CoNiCuPt (Pmmm): the biaxial strain in the (100) plane is sought at which the density of states at the Fermi level equals 1.359 states/eV per atom within 0.006 states/eV per atom. Runs use LDA in the unnamed code. The available settings are limited to -1.5, -0.75, 0, +0.75 and +1.5 %.

Run 1 at 0 % yields 1.410 states/eV per atom. Since the value is too high and a single run gives no direction, the next run is at +0.75 %. Result: 1.447 states/eV per atom.

The last two runs, joined by a straight line, put the target near -1.03 %. The run at -0.75 %, the closest setting available, gives 1.383 states/eV per atom. From a straight line through the two latest results, the target is expected near -1.31 %. At -1.5 %, the nearest setting available, the result is 1.358 states/eV per atom. The target was 1.359 states/eV per atom. This result is within tolerance, and the search stops here.